Target: a lattice parameter b of 5.43 Å for Mg10GeBi (C2), within 0.01 Å. The setting to vary is the pressure. All runs use PBE in VASP 6.6.1. Only 0, 1.5, 3 and 4.5 GPa can be used. Other settings are not available for runs.

The search starts at 0 GPa. The result is 5.49 Å.

So far the result is too high. Since pressure usually shortens the lattice parameters, the search moves to 1.5 GPa. That run gives 5.43 Å.

That is close enough to 5.43 Å. No further runs are needed.